Screening crystals of space group Amm2 that contain silver for a target volume per atom

I have 9 crystals of space group Amm2 that contain silver to choose from, and I want one with a volume per atom of 17.14 Å³ within 0.30 Å³. I compute the volume per atom for one candidate at a time, with PBE in the unnamed plane-wave code. The candidates are listed below with their known values of mean atomic mass.

```
candidate,mean atomic mass (u)
Na12CuAgHg2O8,41
Li4AgAuF10,33
In4Ag3,112
Ga4Ag3,86
Al4Ag3,62
Na12In2CuAgO8,34
Ag3Au3Sn2,144
Ag3Sn4,114
TiAl2CoAg2,63
```

Among crystals of space group Amm2 that contain silver, earlier results show that a higher mean atomic mass mostly goes with a larger volume per atom. I let this guide which candidate to try.

The first candidate is In4Ag3, with a volume per atom of 22.68 Å³. Since the result is too high, I moved to Li4AgAuF10, whose mean atomic mass is lower at 33 u. The result is 14.99 Å³. A straight line through the last two results puts the target at a mean atomic mass of about 55 u. Of the remaining candidates, Al4Ag3 comes nearest (62 u), and it gives 17.35 Å³. I therefore ended the search here, since this is the crystal I set out to find.